This study searches 16 crystals of two elements for a density of 3.3 g/cm³ within 0.3 g/cm³. Each candidate is evaluated in turn with r2SCAN as implemented in the unnamed plane-wave code. The candidates and their known values of the mean atomic mass are given in the following table.

```
candidate	structure	mean atomic mass (u)
SiO2	R32	20.0
Ca3S	Cu3Au type	38.1
PbO2	rutile	79.7
YN	rock salt	51.5
TiAl	CsCl type	37.4
InP	rock salt	72.9
AlAs	zinc blende	51.0
HgBr2	rutile	120.1
TiAl3	P1	32.2
SiC5	P3m1	14.7
Si2Sb	antifluorite	59.3
PbS2	rutile	90.4
Yb2F	I4/mmm	121.7
MgTe	rock salt	76.0
Ta3N5	Cmcm	76.6
V2I	P6/mmm	76.3
```

In the case of crystals of two elements, earlier work shows that a higher mean atomic mass is largely associated with a higher density, and the search is steered accordingly.

The search starts with TiAl, yielding 3.9 g/cm³.

With the value too high, a lower mean atomic mass is sought, and TiAl3 (32.2 u) is selected. It returns 3.5 g/cm³.

As this matches the target within the tolerance, the crystal sought has been found and the search terminates.